## Locating a specified defect formation energy among germanium vacancies in crystals that contain nitrogen

Which of 13 germanium vacancies in crystals that contain nitrogen has a defect formation energy of 9.4 eV within 0.2 eV? Candidates are calculated one at a time with PBEsol in VASP. For each candidate, outward shift of the neighbours is already available from earlier calculations:

<table>
<tr><th>candidate</th><th>crystal structure</th><th>defect</th><th>mean outward shift of neighbours (Å)</th></tr>
<tr><td>Ge2N2O</td><td>Cmc2_1</td><td>Ge vacancy, cell of 29 atoms</td><td>-0.006</td></tr>
<tr><td>SiGeN2O</td><td>Cm</td><td>Ge vacancy, cell of 29 atoms</td><td>-0.077</td></tr>
<tr><td>SiGe2Sn3N8</td><td>Pm</td><td>Ge vacancy (site 2 of 2), cell of 27 atoms</td><td>0.133</td></tr>
<tr><td>Si3Ge3N8</td><td>Pm</td><td>Ge vacancy (site 2 of 3), cell of 27 atoms</td><td>0.082</td></tr>
<tr><td>MgGeN2</td><td>P3m1</td><td>Ge vacancy, +2% biaxial strain in the (0001) plane, cell of 35 atoms</td><td>0.453</td></tr>
<tr><td>Si2GeN4</td><td>Pm</td><td>Ge vacancy (site 1 of 2), cell of 27 atoms</td><td>0.002</td></tr>
<tr><td>HfSi2Ge2SnN8</td><td>P1</td><td>Ge vacancy (site 1 of 2), cell of 27 atoms</td><td>0.356</td></tr>
<tr><td>Si3Ge2SnN8</td><td>Pm</td><td>Ge vacancy (site 2 of 2), cell of 27 atoms</td><td>0.202</td></tr>
<tr><td>Ge2SnN4</td><td>Imma</td><td>Ge vacancy (6-fold site), cell of 27 atoms</td><td>0.461</td></tr>
<tr><td>SiGe5N8</td><td>R-3m</td><td>Ge vacancy (6-fold site), cell of 27 atoms</td><td>0.139</td></tr>
<tr><td>Ge5SnN8</td><td>Pm</td><td>Ge vacancy (site 4 of 5), cell of 27 atoms</td><td>0.082</td></tr>
<tr><td>Zr3Ge3N8</td><td>R3</td><td>Ge vacancy, cell of 27 atoms</td><td>0.297</td></tr>
<tr><td>Ge2SiN4</td><td>Imma</td><td>Ge vacancy (4-fold site), cell of 27 atoms</td><td>0.261</td></tr>
</table>

Guide for germanium vacancies in crystals that contain nitrogen: a larger outward shift of the neighbours mostly means a lower defect formation energy, according to earlier results.

First run: the Ge vacancy in Ge2SiN4, giving 7.7 eV.

The last value is too low. Moving to a smaller outward shift of the neighbours, the next candidate is the Ge vacancy in Si3Ge3N8, with 0.082 Å. It gives 9.4 eV.

This crystal is the one sought. The search is complete.